## Finding the biaxial strain in the (001) plane at which ZrO2 (P4_2/nmc) reaches a wanted density

Using MACE with MACE-MPA-0, we search for the biaxial strain in the (001) plane at which the density of ZrO2 (P4_2/nmc) equals 6.003 g/cm³, allowing 0.010 g/cm³. Runs can be performed at -2.4, -1.6, -0.8 and 0 %, but not at any intermediate setting.

At 0 %, the first result is 5.799 g/cm³. The result so far is too low. Since stretching a crystal usually lowers its density, we move to -1.6 %, which gives 5.939 g/cm³.

By a linear estimate the target lies near -2.33 %. The nearest setting we can use is -2.4 %, which gives 6.006 g/cm³. This lies within the tolerance, which completes the search.